### Searching among crystals of space group P6_3mc for a set value of minimum direct gap

The question is which of 11 crystals of space group P6_3mc has a minimum direct gap of 2.5 eV, within 0.1 eV. The minimum direct gap is calculated one candidate at a time with LDA in CP2K. The candidates and their volumes per atom, known from earlier calculations, are shown in the table below.

| candidate | volume per atom (Å³) |
|---|---|
| CaAlAsO | 17.78 |
| HgPbTe2 | 38.47 |
| Ga2TeSe | 26.58 |
| GaSe | 23.75 |
| SnS2 | 21.52 |
| SnSeS | 22.96 |
| AlSe | 24.06 |
| InSe | 28.33 |
| MgZn2O3 | 11.60 |
| GeC | 11.43 |
| CsSnAs | 33.54 |

Earlier results indicate a rule for crystals of space group P6_3mc. Those with a larger volume per atom mostly show a smaller minimum direct gap. The search relies on this rule.

The first candidate is Ga2TeSe. Its minimum direct gap comes out as 0.3 eV. The result falls short of the target. So we choose GeC, whose volume per atom is smaller at 11.43 Å³. Its result is 3.8 eV. The target is estimated at a volume per atom of about 17.06 Å³ by a straight line through the last two points, and CaAlAsO, with 17.78 Å³, is the closest remaining choice. It gives 2.5 eV. This crystal fulfils the target of 2.5 eV. The search is complete.